**A search over the biaxial strain in the (001) plane for a target minimum direct gap in Zn4TeS3 (Cm)**

For Zn4TeS3 (Cm), the task is to find the biaxial strain in the (001) plane at which the minimum direct gap comes to 0.689 eV, give or take 0.007 eV. The runs were done with PBEsol in VASP. Since the calculations can only be done at -3, -2, -1 and 0 %, the question really comes down to which of these settings gets closest.

Starting at 0 %, the value is 0.832 eV. Starting at an extreme setting has a useful consequence here: the value was too high, so every remaining candidate lies on the same side. The next run used -2 % and returned 0.746 eV. A linear estimate from the last two runs suggests -3.3 %. I ran the nearest available setting, -3 %, and got 0.687 eV. That is close enough to 0.689 eV, so no further runs were needed.